Target: a minimum direct gap of 2.028 eV for MgZnSn2O6 (R3), within 0.020 eV. Setting varied: biaxial strain in the (0001) plane. Method: PBEsol in VASP. Values are available at -2, -1, 0, +1 and +2 %. Other settings have no entries.

At +1 %, the first run gives 1.946 eV. This is below the target, and the direction is not yet known. The next run is at -1 % and gives 2.107 eV. A linear estimate from the last two runs gives about 0.0 %. We run at the nearest setting, 0 %, and get 2.034 eV. This is within the tolerance. The search ends here.

All runs from this search are listed below in the order they were made.

| strain (%) | minimum direct gap (eV) |
|---|---|
| 1 | 1.946 |
| -1 | 2.107 |
| 0 | 2.034 |